# FeCo (Cmmm): adjusting pressure to reach a given density

Using VASP at the PBEsol level, we searched for the pressure giving FeCo (Cmmm) a density of 9.063 g/cm³, within 0.020 g/cm³. We can carry out calculations at 0, 2, 4, 6 and 8 GPa, and at no other settings.

At 0 GPa the result is 8.755 g/cm³.

Because pressure raises the density, a result that is too low calls for a move towards 4 GPa. That run gives 8.915 g/cm³.

From the last two runs, a linear estimate gives roughly 7.7 GPa. The run at 8 GPa, the closest available, yields 9.065 g/cm³.

So 8 GPa is the answer, with 9.065 g/cm³, found in three runs.